This search concerns Mg4Te3Se (P3m1): which biaxial strain in the (0001) plane brings its mean nearest-neighbour distance to 2.7198 Å, within 0.0010 Å? Each run is a calculation with SevenNet-l3i5 in SevenNet. Only the settings -1, -0.5, 0, +0.5 and +1 % are available for runs.

The search begins at +0.5 %, with a result of 2.7354 Å. The value obtained is too high. Physically, stretching a crystal usually moves its atoms apart. The search accordingly proceeds to 0 %, with a result of 2.7302 Å. A straight line through the last two runs reaches the target at about -1.00 %. The nearest setting available is -1 %, which gives 2.7200 Å. The result lies within the tolerance of the target value, so the search is complete after three runs.